# Finding the share of Li replaced by Na that gives Li2O (antifluorite) a target lattice parameter a

Using PBEsol in VASP, I searched for the share of Li replaced by Na that gives Li2O (antifluorite) a lattice parameter a of 5.3699 Å, within 0.0400 Å. I could only run the calculations at 0, 37.5, 62.5, 75 and 100 %.

The run at 62.5 % comes first and gives 5.2530 Å.

As the value is too low and one run leaves the direction open, my second run is at 75 %, with 5.3595 Å. That is close enough to the target of 5.3699 Å, and the search ends here.